Calculations with SevenNet-0 in SevenNet are used to find out at which biaxial strain in the (001) plane the density of Sc2AlGaInN5 (Cm) equals 5.50 g/cm³, to within 0.01 g/cm³. Only the settings -1.5, 0, +1.5 and +3 % can be computed.

At 0 %, the first calculation gives 5.58 g/cm³. A result that is too high can be corrected with a known relation, namely that stretching a crystal usually lowers its density. Following it, the search continues at +1.5 %, which gives 5.50 g/cm³. The search is complete after two runs, because this value is within the tolerance.